## Formation energy target across crystals that contain phosphorus

Target: formation energy of −0.1053 eV/atom, tolerance 0.0200 eV/atom, among 11 crystals that contain phosphorus. Formation energy is computed per candidate, using PBEsol in Quantum ESPRESSO. Candidates with their known mean atomic mass:

```
candidate    structure  mean atomic mass (u)
Al2In5Sb2P5        R3m                  73.3
ScGaAsP            R3m                  55.1
Ga3As2PO12          C2                  32.3
Ga6InSb5P2         R3m                  86.0
GaInP2          Pmn2_1                  61.6
Ga2In4As3P3         P1                  76.4
Ga3SbAsP          Pmm2                  72.8
Ga3AsPN           P3m1                  54.8
Ga2In3As2P3        R3m                  72.7
Ga2InP3          I-4m2                  57.9
AlPS4              I-4                  31.0
```

Among crystals that contain phosphorus, earlier results link a higher mean atomic mass to a higher formation energy in most cases. The search uses this to pick the next candidate.

Al2In5Sb2P5 is run first and gives −0.1879 eV/atom. The result is below target, so Ga2In4As3P3, with a higher mean atomic mass of 76.4 u, is next. It gives −0.2358 eV/atom. Ga2In4As3P3 goes the wrong way. Mean atomic mass alone does not decide the outcome. Result too low. Next candidate Ga6InSb5P2, mean atomic mass 86.0 u, higher than before. Result −0.1162 eV/atom. Match found after three runs: this is the crystal that was sought.